Calculations with PBE+D3 in CP2K 2026.2 are used to determine the strain along [110] under uniaxial stress at which the density of GePbC2 (P-4m2) equals 8.35 g/cm³, within 0.01 g/cm³. Only a limited set of settings is available for the calculations, namely -2, -1, 0, +1 and +2 %.

A first run is made at -1 %, and a value of 8.43 g/cm³ is obtained. It is known that stretching a crystal usually lowers its density. With the current value too high, the setting is therefore moved to +1 %, and 8.35 g/cm³ is obtained. This is within the tolerance, and the search is ended.